### Which of the crystals of four elements reaches a target minimum direct gap

The target is a minimum direct gap of 2.1 eV, with a tolerance of 0.1 eV. We compute candidates from 11 crystals of four elements one after the other, using optB86b-vdW in VASP.

The mean atomic mass is already known for every candidate. The table lists it:

| candidate | mean atomic mass (u) |
|---|---|
| K4CdAsP (R3m) | 54 |
| Ca2TiSnO6 (Pmm2) | 34 |
| ZrPtSe2S2 (Pm) | 85 |
| LiAgB2Se4 (I-4) | 57 |
| InBiTeSe2 (R3m) | 122 |
| BeCdSeS (P3m1) | 58 |
| WMoTe2S2 (P3m1) | 100 |
| Ga4Te2SeS (P3m1) | 81 |
| Sr2TiSnO6 (Pmm2) | 44 |
| Al4TeSeS2 (P3m1) | 47 |
| LiAuH2S2 (Pm) | 45 |

Among crystals of four elements, a higher mean atomic mass has mostly gone together with a smaller minimum direct gap in earlier results, and the search makes use of this.

For ZrPtSe2S2, the first candidate, we obtain a minimum direct gap of 0.6 eV. Too low. Next comes Sr2TiSnO6, with a lower mean atomic mass of 44 u. We obtain 2.8 eV. A linear estimate from the last two results places the target near a mean atomic mass of 57 u. We take LiAgB2Se4, the closest remaining candidate at 57 u, and obtain 2.1 eV. The result lies within the tolerance. We take this crystal as the answer and end the search.